Consider 8 crystals of space group Pmm2. Using HSEsol in VASP, we calculate the minimum direct gap candidate by candidate until one reaches 0.54 eV within 0.06 eV. Before these calculations, the structures were relaxed with rev-vdW-DF2, a different method. For each candidate we already know the mean atomic mass, as shown in the following table.

```
candidate	mean atomic mass (u)
AlB3As2N2	29.7
ScNbPb2O6	64.8
NbReW2Te8	139.0
NbReW2Se8	106.5
NbPb2BiO6	81.2
Pb4TeSe2S	143.3
GaB3As2N2	35.0
NbReW2S8	75.3
```

For crystals of space group Pmm2, earlier results indicate that mean atomic mass and minimum direct gap mostly run against each other. A higher mean atomic mass tends to mean a smaller value of minimum direct gap, and we let this steer the search.

For NbReW2Te8, our first candidate, the result is 1.00 eV.

This is too high, so we turn to a crystal with a higher mean atomic mass: Pb4TeSe2S, whose mean atomic mass is 143.3 u. It gives 0.54 eV.

This crystal is therefore the one we were looking for.